For Al2B3P5 (Cm), find the share of P replaced by As that gives a maximum zone-centre vibration frequency of 702.11 cm⁻¹, to within 3.00 cm⁻¹. You compute each setting with PET-MAD-S 1.6+D3(BJ) in UPET. For this task, you pick your runs from 40, 60, 80 and 100 % and from nothing else.

A first calculation at 100 % gives 643.64 cm⁻¹.
Since the first run sits at an end of the available range and falls short of the target, the search continues on the one side that is left. The next run uses 60 % and gives 700.53 cm⁻¹.
The value is within the tolerance, and the search ends after two runs.